The task is to find which of 13 crystals of space group R32 has a formation energy of −3.1989 eV/atom, to within 0.1000 eV/atom. The formation energy is calculated for one candidate at a time with PBEsol in VASP 6.6.1. Earlier calculations give the following values of mean nearest-neighbour distance for the candidates.

```
candidate  mean nearest-neighbour distance (Å)
CrFeO3                                   1.923
V2In3As3                                 2.640
AlInSe3                                  2.589
PtRh2                                    2.701
LaRu2BiO6                                2.092
Ni6BiSb5                                 2.556
SrAl2PbO6                                1.982
Hf3W3Sb2                                 2.704
GaAu5                                    2.859
SrHfAl2O6                                1.953
PtMo2                                    2.749
InAu5                                    2.886
AlAu5                                    2.852
```

For crystals of space group R32, previous results indicate that the formation energy is mostly higher where the mean nearest-neighbour distance is larger. The choice of the next candidate follows this trend.

1. First candidate: Ni6BiSb5, giving a formation energy of −0.2727 eV/atom.
2. The value exceeds the target. We therefore moved to SrHfAl2O6, whose mean nearest-neighbour distance is smaller at 1.953 Å, and obtained −3.1354 eV/atom.

That matches the target of −3.1989 eV/atom, so this is the crystal being looked for.